# The search for a specified band gap among crystals of space group P4/mmm that contain hydrogen

Using PBE in Quantum ESPRESSO, we calculate the band gap of one candidate after another from 8 crystals of space group P4/mmm that contain hydrogen until one comes within 0.08 eV of 0.76 eV. The table below lists the mean nearest-neighbour distance of each candidate, taken from earlier calculations.

```
candidate  mean nearest-neighbour distance (Å)
SiH2Se                                    1.87
SrZnH4                                    2.17
BaSrH4                                    2.61
RbNaH2                                    2.78
SrMgH4                                    2.24
RbLiH2                                    2.70
RbKH2                                     2.94
SiH2S                                     1.82
```

Since earlier results for crystals of space group P4/mmm that contain hydrogen show the band gap mostly to be larger when the mean nearest-neighbour distance is larger, the candidates are chosen with this in mind.

Starting with SiH2Se, we obtain a band gap of 0.00 eV.

The result is below the target. We therefore move to a larger mean nearest-neighbour distance and take SrZnH4 (2.17 Å), which gives 0.00 eV.

That is too low, so the next candidate is a crystal with a larger mean nearest-neighbour distance: BaSrH4, whose mean nearest-neighbour distance is 2.61 Å. It gives 0.81 eV.

That matches the target, 0.76 eV, and the search ends here.